Calculations with PBE in VASP 6.6.1, carried out for one candidate at a time, are used to find which of 12 crystals of space group P4/mmm has an elastic constant C44 of 146.9 GPa within 5.0 GPa.

Each candidate's volume per atom has been determined in earlier calculations. The values are as follows.

| candidate | volume per atom (Å³) |
|---|---|
| Mg2CdPCl3 | 21.926 |
| NaLiAl2Se4 | 19.686 |
| YSc2InN4 | 12.806 |
| Mg2CdSbCl3 | 25.379 |
| TiTaMo2 | 16.394 |
| TaCo2Ru | 12.982 |
| LiLaTi2O6 | 11.815 |
| CsCdIBr2 | 38.384 |
| Fe3Co2Pt | 12.325 |
| Ca2NbAlO6 | 11.806 |
| LaYAl2O6 | 10.653 |
| Al2RhIr | 13.617 |

In earlier work on crystals of space group P4/mmm, crystals with a larger volume per atom were mostly found to have a lower elastic constant C44. The search uses this tendency to select candidates.

The first candidate is Mg2CdSbCl3, with an elastic constant C44 of 19.8 GPa. A result below the target calls for a crystal with a smaller volume per atom. The next candidate, LaYAl2O6 (10.653 Å³), gives 146.3 GPa. This crystal is therefore the one sought, and the search ends.